The aim is to find the thickness of a hydrogen-capped film with (100) faces that brings the electron affinity of Si3Sn (P2/m) to 3.86 eV, within 0.02 eV. We answer this with SCAN in VASP. The crystal structures come from a prior relaxation with r2SCAN. The available settings are limited to 5.7, 11.4, 17.1 and 22.8 Å.

At 5.7 Å, the first calculation yields 3.51 eV.

The result at the extreme setting lies below the target, which leaves settings on a single side. Of these, 11.4 Å is the next to run, and it returns 3.86 eV.

This lies within the tolerance of the target, and the search ends here.